Here we look for a crystal with an effective electron mass of 0.20 mₑ, within 0.01 mₑ, among 14 crystals that contain gallium. One candidate at a time is calculated with r2SCAN using VASP. Before we start, let's look at the minimum direct gap of each candidate, as found in earlier calculations.

```
candidate            minimum direct gap (eV)
Ga4SbAs2P (P-42m)                       0.53
AlGaPN (Pmc2_1)                         0.70
GaCd2AgS4 (Pmn2_1)                      1.56
GaP (zinc blende)                       2.34
Y2GaInO6 (P-6m2)                        3.15
GaInO3 (I4/mcm)                         0.99
Ga5As4P (Imm2)                          1.18
AlGa2InP4 (Amm2)                        1.73
GaAl3N4 (P-4m2)                         3.94
Ga3InAs4 (I-42m)                        0.61
GaIn3O6 (R3)                            2.11
Al2GaInP4 (Cm)                          2.11
Sc3Al3Ga2As8 (Cmm2)                     0.98
GaIn3Te4 (I422)                         0.39
```

What do earlier results for crystals that contain gallium tell us? Mostly, a larger minimum direct gap goes together with a larger effective electron mass, and we will let this guide the choice.

Starting with GaInO3, the calculation yields 0.18 mₑ.

This is too low, so a crystal with a larger minimum direct gap is taken next: Ga5As4P, with 1.18 eV. It gives 0.07 mₑ.

This time the rule of thumb did not hold: Ga5As4P took us further from the target. Clearly the minimum direct gap is not the only factor, so we go on. Because the result is too low, we choose GaP, whose minimum direct gap of 2.34 eV is larger. Its result is 0.31 mₑ.

A straight line through the last two results puts the target at a minimum direct gap of about 1.81 eV. Among the crystals left, AlGa2InP4 comes nearest (1.73 eV), and it gives 0.21 mₑ.

This is the crystal we were looking for, so the search is finished.